The question is at which strain along [100] under uniaxial stress the mean nearest-neighbour distance of SiGe5Sn2 (Pm) reaches 2.5042 Å, within 0.0008 Å. I approached it with PET-OMAD-S calculations in UPET. Runs are possible at 0, +1.5, +3 and +4.5 % and at no other settings.

At +1.5 %, the calculation gives 2.4945 Å. Because stretching a crystal usually moves its atoms apart, and the current value is too low, the appropriate next step is +3 %. The run there gives 2.4998 Å. Linearly, the target would be reached at about +4.2 %. The nearest setting available is +4.5 %, and it yields 2.5038 Å. With the result inside the tolerance, the search stops at this point.